Calculations with PBE in the unnamed plane-wave code, made for one candidate at a time, are to find which of 11 crystals that contain chlorine has a volume per atom of 23.086 Å³, within 0.800 Å³.

Below, each candidate is listed with its mean atomic mass, which is already known.

| candidate | structure | mean atomic mass (u) |
|---|---|---|
| Ca2BrCl3 | P-6m2 | 44.4 |
| Hf2Pb2P3Cl3 | P-6m2 | 97.1 |
| Sc2Fe2N3Cl3 | P-6m2 | 35.0 |
| FeNiCl4 | Cmmm | 42.7 |
| Cs2AlCuCl6 | Fm-3m | 56.9 |
| InTlBrCl | P4mm | 108.6 |
| Cs4NbBiCl12 | R-3m | 69.9 |
| Mn2In2N3Cl3 | P-6m2 | 48.8 |
| Ba3CaCl4F4 | I4mm | 55.8 |
| Bi3Sb4Cl3 | C2/m | 122.0 |
| CuCl | wurtzite | 49.5 |

Among crystals that contain chlorine, a higher mean atomic mass has mostly gone together with a larger volume per atom in earlier results, and the choice of candidates follows this trend.

1. The search starts with Sc2Fe2N3Cl3, which gives 15.945 Å³.
2. Too low a result calls for a higher mean atomic mass. The choice falls on Cs2AlCuCl6, whose mean atomic mass is 56.9 u, and it gives 25.775 Å³.
3. A straight line through the last two results puts the target at a mean atomic mass of about 50.9 u. Among the crystals left, CuCl comes nearest, with 49.5 u, and it gives 19.955 Å³.
4. By a linear estimate, a mean atomic mass of about 53.5 u should meet the target. Among the remaining crystals, Ba3CaCl4F4 lies nearest with 55.8 u. Its result is 22.826 Å³.

With this result the search is complete after four runs, and this crystal is the one sought.